## The band gap of crystals that contain magnesium and a search for a target value

Among 13 crystals that contain magnesium, I look for one with a band gap of 2.57 eV, allowing 0.10 eV either way. Each candidate is calculated separately with PBE in SIESTA 5.4.2. Earlier calculations give the formation energy of each candidate, listed in the table below.

<table>
<tr><th>candidate</th><th>structure</th><th>formation energy (eV/atom)</th></tr>
<tr><td>Mg3Zn3Hg2Se4S4</td><td>P1</td><td>-0.8321</td></tr>
<tr><td>SrMgF4</td><td>R-3m</td><td>-3.6984</td></tr>
<tr><td>MgCu4S5</td><td>R3m</td><td>-0.4019</td></tr>
<tr><td>MgSiGeSnN4</td><td>P1</td><td>-0.4659</td></tr>
<tr><td>MgSi2GeP4</td><td>I-4</td><td>-0.1554</td></tr>
<tr><td>LaMg2TaO6</td><td>C2/m</td><td>-2.8550</td></tr>
<tr><td>Mg2Cu3O5</td><td>C2/m</td><td>-1.3575</td></tr>
<tr><td>BaMgSO</td><td>R3m</td><td>-2.0149</td></tr>
<tr><td>MgSn2O3</td><td>Cmc2_1</td><td>-1.6469</td></tr>
<tr><td>Mg4Si2GeSnN8</td><td>P1</td><td>-0.8872</td></tr>
<tr><td>Mg2TiGeS6</td><td>R3</td><td>-1.0092</td></tr>
<tr><td>Mg5Zn</td><td>P2/m</td><td>0.0010</td></tr>
<tr><td>SrMg2</td><td>P6_3/mmc</td><td>-0.1531</td></tr>
</table>

Earlier results on crystals that contain magnesium link a higher formation energy to a smaller band gap in most cases, and I rely on that when picking candidates.

My first calculation is for MgCu4S5, and it gives 0.00 eV.

Too low, so the next candidate should have a lower formation energy. I pick BaMgSO, with -2.0149 eV/atom, which gives 2.51 eV.

This crystal meets the requirement, so no further candidates need to be checked.